# Finding the biaxial strain in the (110) plane that gives LiLu4AlSe8 (F-43m) a wanted volume per atom

Using PBEsol in VASP 6.6.1, the volume per atom of LiLu4AlSe8 (F-43m) is calculated at several values of the biaxial strain in the (110) plane until it comes to 25.8 Å³, within 0.1 Å³. The calculations are limited to -2.4, -1.2, 0, +1.2 and +2.4 %, and no other settings are possible.

We start at 0 % and obtain 25.2 Å³. So far the result is too low. From physics we know that stretching a crystal usually gives it more volume. Following that, the next run is at +1.2 %, which gives 25.5 Å³.

The linear estimate from the last two runs is about +2.4 %. The nearest setting that can be used is +2.4 %. It gives 25.9 Å³. This is within the tolerance, so the search stops here.

The runs made so far are gathered in the following table, in order.

| strain (%) | volume per atom (Å³) |
|---|---|
| 0 | 25.2 |
| 1.2 | 25.5 |
| 2.4 | 25.9 |